**Searching crystals of space group R-3 for the desired transverse speed of sound**

The aim here is to find which of 8 crystals of space group R-3 has a transverse speed of sound of 2.57 km/s within 0.10 km/s, calculating the transverse speed of sound with r2SCAN in VASP 6.6.1 for one candidate at a time. The table below lists the mean nearest-neighbour distance of each candidate, as known from earlier calculations.

```
candidate  mean nearest-neighbour distance (Å)
PdPt3Te8                                  2.73
Si                                        2.35
SnPbO3                                    2.11
C                                         1.49
CaSnO3                                    2.11
YScO3                                     2.12
PdPt3Se8                                  2.55
Te                                        2.84
```

Earlier results for crystals of space group R-3 show that those with a larger mean nearest-neighbour distance mostly have a lower transverse speed of sound, and this guided the choice of candidates.

The first candidate is C, whose transverse speed of sound comes out as 11.87 km/s. Being too high, the result leads to PdPt3Se8, a candidate with a larger mean nearest-neighbour distance of 2.55 Å. Its calculation gives 1.79 km/s. The two most recent results, joined by a straight line, point to a mean nearest-neighbour distance near 2.47 Å, and Si, with 2.35 Å the closest of those left, gives 5.34 km/s. No untried candidate lies in the range where the search now points. The results so far, read together with the guiding rule, indicate a mean nearest-neighbour distance between 2.35 Å and 2.55 Å for the wanted crystal, and every candidate not yet computed lies outside it. The search therefore concludes here, with PdPt3Se8 at 1.79 km/s as the closest result.